Finding a crystal with a specified work function among single layers

The goal is a crystal with a work function of 5.73 eV, within 0.05 eV. The candidates are 13 single layers. We compute them one after another with PBE+D3(BJ) in the unnamed code. The following table lists the mean nearest-neighbour distance of every candidate from earlier calculations.

| candidate | mean nearest-neighbour distance (Å) |
|---|---|
| VSnS4 | 2.41 |
| TiSnSe4 | 2.60 |
| ZrTi2SnTe8 | 2.80 |
| Ta4MoS10 | 2.45 |
| NbWS4 | 2.42 |
| In2BiSb | 3.04 |
| TaWS4 | 2.43 |
| VS2 | 2.34 |
| VWS4 | 2.36 |
| Hf4Te6SeS | 2.74 |
| Hf2Te2SeS | 2.67 |
| Ti4Te6SeS | 2.61 |
| NbWMo2S8 | 2.41 |

Previous results on single layers indicate that the work function is mostly smaller where the mean nearest-neighbour distance is larger. The search relies on this trend.

We start with VWS4, which gives 5.83 eV.

Since the value is above the target, we try VSnS4, with a larger mean nearest-neighbour distance of 2.41 Å. This gives 5.96 eV.

VSnS4 does not follow the trend. Its result moves away from the target, so the mean nearest-neighbour distance is not the sole guide. The search goes on. Since the value is above the target, we try TaWS4, with a larger mean nearest-neighbour distance of 2.43 Å. This gives 5.81 eV.

The value lies above the target, so we move to a larger mean nearest-neighbour distance. Ta4MoS10 has 2.45 Å and gives 5.85 eV.

The result for Ta4MoS10 moved away from the target, against the rule of thumb. The mean nearest-neighbour distance is therefore not the only factor. The search continues. Since the value is above the target, we try TiSnSe4, with a larger mean nearest-neighbour distance of 2.60 Å. This gives 5.72 eV.

The target, 5.73 eV, is thus met by this crystal. In total the search took five runs.